We search 15 films with (010) faces for an ionisation energy of 5.52 eV, within 0.10 eV, calculating one candidate after another with PBE in Quantum ESPRESSO. Earlier calculations provide the mean nearest-neighbour distance for every candidate, listed in the following table.

| candidate | crystal structure | film | mean nearest-neighbour distance (Å) |
|---|---|---|---|
| Li2TaNbO6(010) | Amm2 | 6.6 Å | 1.88 |
| HfVSi4(010) | Amm2 | 7.1 Å | 2.48 |
| Ge2N2O(010) | Cmc2_1 | 11.7 Å | 1.79 |
| LuTaO4(010) | C2/c | 16.3 Å | 1.94 |
| LaYO3(010) | P2_1/m | 7.6 Å | 2.22 |
| Al3As2P(010) | Imm2 | 6.0 Å | 2.42 |
| ZrTiO4(010) | Pc | 10.0 Å | 1.90 |
| ZnHg2Te3(010) | Imm2 | 6.9 Å | 2.74 |
| Sn2Pb3S5(010) | C2/m | 4.2 Å | 2.67 |
| Ta2O5(010) | Pmmn | 13.1 Å | 1.93 |
| ZnWO4(010) | P2/c | 17.5 Å | 1.88 |
| LiBC5(010) | Amm2 | 11.5 Å | 1.53 |
| TeO2(010) | P2_12_12_1 | 5.1 Å | 1.87 |
| GeSnO4(010) | P2_1/c | 7.0 Å | 1.90 |
| Cd4Te3Se(010) | Cm | 4.6 Å | 2.70 |

The choice follows a trend seen for films with (010) faces. Earlier results show that a larger mean nearest-neighbour distance mostly comes with a lower ionisation energy.

The first calculation, for Sn2Pb3S5(010), gives an ionisation energy of 4.80 eV. Too low. We move to a smaller mean nearest-neighbour distance and take Al3As2P(010), with 2.42 Å, which gives 5.54 eV. That is close enough to 5.52 eV. This crystal is the answer, and the search took two runs.